## Finding the biaxial strain in the (0001) plane at which Sr6GaN5 (P6_3/mcm) reaches a target mean nearest-neighbour distance

For Sr6GaN5 (P6_3/mcm), the aim is to find the biaxial strain in the (0001) plane at which the mean nearest-neighbour distance comes to 2.3699 Å, within 0.0010 Å, using SevenNet-l3i5+D3(BJ) calculations in SevenNet. Only the settings 0, +1, +2 and +3 % were available for the runs.

Starting at 0 %, the calculation gives 2.3520 Å. It is known that stretching a crystal usually moves its atoms apart. With the present value too low, the next run therefore uses +1 %, which yields 2.3605 Å. From a straight line through the last two points, about +2.1 % should reach the target. Running at the nearest setting, +2 %, gives 2.3692 Å. Here the tolerance is met, and the search stops after three runs in total.